Target: a transverse speed of sound of 2.56 km/s, within 0.05 km/s. Candidates: 10 crystals that contain silicon. Method: PET-OMat-S in UPET, one calculation at a time.

Candidates and their known mean atomic mass:

| candidate | structure | mean atomic mass (u) |
|---|---|---|
| Si2Sn | I4_1/amd | 58 |
| Si6GeSn2C3 | Cm | 43 |
| CsRbLa2Si8 | C2 | 60 |
| Zn3Si2GeC3S3 | P31m | 38 |
| TiWSi2Ge2 | Amm2 | 72 |
| Ni2PtRuSi2Ge2 | P1 | 77 |
| Hf2VNiSi4 | Pm | 72 |
| SrEuSi3Ge | Imm2 | 66 |
| PdPt3Si3Ge | Pm | 106 |
| CoNi2PtSi8 | P4mm | 50 |

In crystals that contain silicon, the transverse speed of sound is mostly lower where the mean atomic mass is higher. Earlier results show this, and we use it to choose. The search begins with Zn3Si2GeC3S3, whose transverse speed of sound is 4.12 km/s. The result is above the target. So the next pick is Ni2PtRuSi2Ge2, with a higher mean atomic mass of 77 u. It gives 2.61 km/s. This crystal matches the target 2.56 km/s. The search stops after two runs.